# Screening crystals that contain mercury for a target maximum zone-centre phonon frequency without LO shift

Among 14 crystals that contain mercury, we seek one with a maximum zone-centre phonon frequency without LO shift of 237 cm⁻¹ (within 20 cm⁻¹). Candidates are calculated singly, with r2SCAN in the unnamed plane-wave code, until one meets this.

The following table shows the mean nearest-neighbour distance of the candidates, as found in earlier calculations.

| candidate | mean nearest-neighbour distance (Å) |
|---|---|
| Hg4SeS3 (Pmm2) | 2.58 |
| ZnCd3HgTe5 (Cm) | 2.76 |
| Mg2ZnHgO4 (P4mm) | 2.05 |
| MgHg4Se5 (I-4m2) | 2.65 |
| Zn5HgSe2S4 (P3m1) | 2.36 |
| Hg5Te4Se (R3m) | 2.79 |
| LiHgSi12 (P6/mmm) | 2.41 |
| Hg5Te2Se3 (R3m) | 2.71 |
| Hg2TeSe (P3m1) | 2.72 |
| ZnHgTeS (P-4m2) | 2.53 |
| ZnHg3Te4 (P-43m) | 2.73 |
| Hg2TeS (R3m) | 2.63 |
| Mg2ZnHg3O6 (C2/m) | 2.01 |
| Zn2CdHgS4 (R3m) | 2.40 |

For crystals that contain mercury, previous results indicate that the maximum zone-centre phonon frequency without LO shift is mostly lower where the mean nearest-neighbour distance is larger. The search makes use of this when choosing the next crystal.

We start with Hg5Te2Se3. Its maximum zone-centre phonon frequency without LO shift is 169 cm⁻¹. The result is below the target. We therefore move to a smaller mean nearest-neighbour distance and take Hg2TeS (2.63 Å), which gives 235 cm⁻¹. The result fits the target, so this is the crystal in question. In all, two runs were made.